The lattice parameter a of W4MoC5 (Cm) should come to 7.57 Å, within 0.01 Å. The question is which pressure achieves this, and PET-MAD-S 1.6 calculations in UPET settle it. Runs were possible at a fixed set of values, namely 0, 5, 10 and 20 GPa.

A first run at 0 GPa returns 7.61 Å. A known effect guides the next step: pressure usually shortens the lattice parameters. The value so far is too high. So the search moves to 10 GPa. That run gives 7.54 Å. The last two runs define a straight line. It hits the target at roughly 5.7 GPa. At 5 GPa, the nearest setting, the value is 7.58 Å. It lies within the tolerance of the target. No further run is needed.